The aim is to find, among 12 crystals of space group P-3m1, one with an effective hole mass of 1.311 mₑ (tolerance 0.040 mₑ). Each candidate is calculated in turn with r2SCAN in the unnamed code.

The band gap of each candidate is known from earlier calculations and listed below.

| candidate | band gap (eV) |
|---|---|
| Li2ScAlO4 | 4.144 |
| YScAl2O6 | 4.672 |
| MgPb2S3 | 0.731 |
| YSc2N3 | 0.356 |
| MgNb2Pb3O9 | 3.109 |
| MgZnO2 | 2.625 |
| Cs3SrPb2Cl9 | 3.817 |
| Ca2ZnO3 | 3.757 |
| AlGa2InO6 | 2.889 |
| Hf3SnPb2O9 | 2.596 |
| Sc5GaN6 | 0.651 |
| Zr2TiO6 | 2.328 |

Among crystals of space group P-3m1, a larger band gap has mostly gone with a larger effective hole mass in earlier results. The choice follows this.

1. The first candidate is Sc5GaN6, with an effective hole mass of 0.594 mₑ.
2. Below the target, hence AlGa2InO6 next, whose band gap of 2.889 eV is larger. Result: 1.749 mₑ.
3. A linear estimate from the last two results points to a band gap near 2.040 eV, so we take Zr2TiO6 (2.328 eV), the nearest remaining, and get 0.727 mₑ.
4. By a straight line through the last two results, the target lies at a band gap of about 2.649 eV. The closest remaining crystal, MgZnO2 (2.625 eV), gives 1.310 mₑ.

The result is within tolerance, so this is the crystal sought, and the search ends after four runs.